Among 12 crystals that contain magnesium, one with a phonon-limited resistivity at 300 K of 61.45 μΩ cm, within 2.00 μΩ cm, is sought. The phonon-limited resistivity at 300 K is obtained with r2SCAN in the unnamed plane-wave code, one candidate per run.

The following values of the Drude plasma energy come from earlier calculations on the candidates.

```
candidate	structure	Drude plasma energy (eV)
MgZr2Ti	P4/mmm	3.51
LaMg	CsCl type	3.59
Mg2Zn	antifluorite	7.48
MgAg	CsCl type	8.62
LiMg	CsCl type	7.28
Ba3MgO	Pm-3m	3.16
MgScCu2	Heusler	5.76
MgTaPt2	P4/mmm	5.82
MgScZn2	Heusler	5.68
SrMg2InSn	I4mm	4.02
Lu3MgO	Pm-3m	3.42
Ca3MgO	Pm-3m	3.87
```

The candidates are crystals that contain magnesium. For such crystals that contain magnesium, earlier results link a higher Drude plasma energy with a lower phonon-limited resistivity at 300 K in most cases. The choice relies on this link.

For the first candidate, MgZr2Ti, the phonon-limited resistivity at 300 K comes out as 47.54 μΩ cm. The result is too low, so the next candidate has a lower Drude plasma energy: Ba3MgO, at 3.16 eV. It gives 62.88 μΩ cm. This is within the tolerance. The search ends after two runs with this crystal.